Among 9 crystals that contain indium, I wanted to find one with a Debye temperature of 181.7 K, allowing 8.0 K. Rather than calculating all of them, I computed the Debye temperature with PET-OMat-S in UPET for one candidate after another.

The following table shows the mean atomic mass for each candidate, known in advance.

```
candidate           mean atomic mass (u)
In3BP4 (P-43m)                     59.90
Li4VInO6 (Cm)                      24.13
AlGaIn2Se3S3 (P1)                  65.94
In2AuSb3 (P-3m1)                  131.98
Ga2InSbAs2 (P3m1)                  87.64
In4B4Sb5As3 (Pmm2)                 83.51
InCuTeS (Cc)                       84.51
Sc2Al3InN6 (P31m)                  30.81
InCu4Bi (F-43m)                    96.33
```

For crystals that contain indium, previous results indicate that the Debye temperature is mostly lower when the mean atomic mass is higher. This tells me which candidate to take next. The search starts with Ga2InSbAs2. Its Debye temperature is 240.4 K. The result is above the target. Moving to a higher mean atomic mass, I took InCu4Bi, at 96.33 u, which gives 186.8 K. That matches the target of 181.7 K, and the search among the crystals is complete.